We are looking for a crystal among 11 crystals of space group P6_3/mmc that contain oxygen whose density is 6.2 g/cm³ to within 0.2 g/cm³. The density is calculated for one candidate after another, using WC in SIESTA. For each candidate we already know the mean atomic mass, as the following table shows.

```
candidate  mean atomic mass (u)
InAgO2                       64
NaNbO2                       37
LiLaO2                       44
MgO                          20
Zn2AlInO5                    39
AlAgO2                       42
InCuO2                       53
AlCuO2                       31
GaAgO2                       52
SnO2                         50
LiNbO2                       33
```

For crystals of space group P6_3/mmc that contain oxygen, earlier results show that the mean atomic mass and the density mostly rise together, so that a higher mean atomic mass goes with a higher density. We used this trend to pick the next candidate. First we calculate LiNbO2, which gives 5.7 g/cm³. We need to bring the value up, so the next crystal should have a higher mean atomic mass. We pick NaNbO2 (37 u) and get 5.5 g/cm³. The result for NaNbO2 moved away from the target, against the rule of thumb. So the mean atomic mass is not all that counts, and we continue the search. We need to bring the value up, so the next crystal should have a higher mean atomic mass. We pick AlAgO2 (42 u) and get 6.2 g/cm³. This is the crystal we were looking for, so the search ends here after three runs.